### The electronic permittivity of crystals of space group Cm and a search for a chosen value

We are looking for a crystal among 11 crystals of space group Cm whose electronic permittivity is 9.19 to within 0.20. The electronic permittivity is calculated for one candidate after another, using r2SCAN in the unnamed plane-wave code. The table below lists the minimum direct gap for each candidate, taken from earlier calculations.

| candidate | minimum direct gap (eV) |
|---|---|
| ScInO3 | 3.2 |
| AlGa3AsP3 | 1.9 |
| ZrHfSi2O8 | 5.0 |
| ZrHfTi2O8 | 3.9 |
| BaSrTi2O6 | 2.9 |
| Al2Ga2AsP3 | 2.0 |
| ScGaO3 | 3.5 |
| ScAl2InO6 | 4.0 |
| MgCu2SiSe3S | 1.5 |
| Sc2SiGeO7 | 5.2 |
| NbAl2SbO8 | 4.0 |

For crystals of space group Cm, earlier results show that the minimum direct gap and the electronic permittivity mostly move in opposite directions, so that a larger minimum direct gap goes with a lower electronic permittivity. We used this trend to pick the next candidate. The first candidate is ZrHfSi2O8, and its electronic permittivity comes out as 3.58. That is too low. The next candidate should have a smaller minimum direct gap, so we choose AlGa3AsP3, with 1.9 eV, and obtain 9.21. That matches the target of 9.19, and so this crystal is the one sought. The search took two runs in total.